Runs with HSE06@PBE in GPAW determine at which biaxial strain in the (001) plane the band gap of AlInAs2 (P-4m2) comes to 1.446 eV, within 0.005 eV. The structures used here were relaxed with PBEsol in advance. The settings open to calculation are -2.4, -1.2, 0, +1.2 and +2.4 %, and no others.

The first run, at +2.4 %, gives 1.309 eV. Because the first run, at the end of the range, already came out too low, the search moves to the remaining side and continues with +1.2 %: 1.355 eV. The last two runs, joined by a straight line, put the target at about -1.2 %. The run at -1.2 %, nearest available, gives 1.430 eV. Right direction, too short a step. The next run, at -2.4 %, gives 1.456 eV. No setting meets the tolerance. The target of 1.446 eV lies between the results for the neighbouring settings -2.4 % and -1.2 %, but neither is close enough. The closer is -2.4 %, with 1.456 eV. A straight line between the two reaches the target at about -1.9 %.